### Finding a target ionisation energy among films that contain lead

Calculations with PBEsol in VASP 6.6.1, one candidate at a time, should find which of 12 films that contain lead has an ionisation energy of 4.676 eV within 0.030 eV.

Earlier calculations give the mean nearest-neighbour distance of each candidate, as the following table lists.

| candidate | crystal structure | film | mean nearest-neighbour distance (Å) |
|---|---|---|---|
| Ca2PbO4(010) | Pbam | 9.7 Å | 2.2015 |
| HgPbTeS(11-20) | R3m | 7.2 Å | 2.6431 |
| BaSnPbO4(001) | – | 13 Å, Pb at the surface | 2.2309 |
| MgPbS2(010) | Pmmn | 17.1 Å | 2.6201 |
| MgPbSeS(11-20) | P-6m2 | 9.9 Å | 2.6671 |
| SnPbTe2(11-20) | R-3m | 9.0 Å | 2.9831 |
| Cd2SnPb2S5(11-20) | R3m | 6.0 Å | 2.5589 |
| PbTe(110) | rock salt | 13.6 Å | 3.0653 |
| PbS(110) | rock salt | 12.5 Å | 2.7578 |
| Pb5Se2S3(11-20) | R-3m | 8.5 Å | 2.7649 |
| Pb5Te3Se2(010) | C2/m | 12.6 Å | 2.9569 |
| SnPbOF2(100) | Pmmn | 15.9 Å | 2.2444 |

Earlier results for films that contain lead guide the search. In these crystals, the ionisation energy is mostly lower when the mean nearest-neighbour distance is larger.

Starting with Ca2PbO4(010), we find an ionisation energy of 5.249 eV. The result lies above the target. We therefore turn to MgPbS2(010), whose mean nearest-neighbour distance of 2.6201 Å is larger, and obtain 4.515 eV. A straight line through the last two results puts the target at a mean nearest-neighbour distance of about 2.5283 Å. Among the crystals left, Cd2SnPb2S5(11-20) comes nearest with 2.5589 Å, and it gives 4.704 eV. With this result, the search has found the crystal it needs.